Among 13 crystals that contain scandium, one with a formation energy of −0.74 eV/atom, within 0.10 eV/atom, is sought. The formation energy is calculated for one candidate at a time at the AM05 level with SIESTA. The mean atomic mass of each candidate, known beforehand, is listed below.

| candidate | mean atomic mass (u) |
|---|---|
| Sc2GeTe3Se (Imm2) | 89.19 |
| KMgScN2 (P-4m2) | 27.27 |
| ScAlO3 (R-3c) | 23.99 |
| NaLiSc2Te4 (P4/mmm) | 78.78 |
| NaSc2HgTe4 (P4/mmm) | 102.99 |
| ScInO3 (R-3) | 41.55 |
| Sc2GaInS6 (P-3m1) | 46.68 |
| NaSc2CuTe4 (P4/mmm) | 85.86 |
| ScAlB2N4 (Pm) | 18.70 |
| YSc2Cu3O6 (C2/m) | 38.79 |
| ScV2N2Cl (P-6m2) | 35.05 |
| Sc2GaInO6 (R-3) | 37.04 |
| La3ScO6 (R3) | 55.77 |

Among crystals that contain scandium, a higher formation energy has mostly been found together with a higher mean atomic mass in earlier work. The selection is guided accordingly.

The search begins with KMgScN2, for which a formation energy of −0.96 eV/atom is calculated.

The result lies below the target, and the next candidate is therefore ScV2N2Cl, whose mean atomic mass is higher at 35.05 u. A value of −1.26 eV/atom is obtained.

The value obtained for ScV2N2Cl does not follow the expected trend, suggesting that factors other than mean atomic mass play a role. Further candidates are calculated. A higher mean atomic mass is sought next because the value is too low, and Sc2GaInS6, with a mean atomic mass of 46.68 u, gives −1.07 eV/atom.

A higher mean atomic mass is sought next because the value is too low, and NaLiSc2Te4, with a mean atomic mass of 78.78 u, gives −1.04 eV/atom.

As the result is too low, NaSc2CuTe4 is calculated next, its mean atomic mass of 85.86 u being higher. It yields −0.75 eV/atom.

This crystal is therefore the one sought, and the search was ended after five runs.